The task is to find the pressure that brings the band gap of RbLiMgF4 (P4/mmm) to 5.703 eV, within 0.020 eV. Calculations with PBEsol in Quantum ESPRESSO answer it. We restrict the search to 0, 2, 4 and 8 GPa, since the setup allows runs at these settings only.

At 4 GPa, the first calculation yields 5.801 eV.

We are above the target, but one result cannot show the direction. A second run at 2 GPa gives 5.697 eV.

This falls within the tolerance, which completes the search in two runs.

By interpolation, the setting for exactly 5.703 eV is about 2.12 GPa.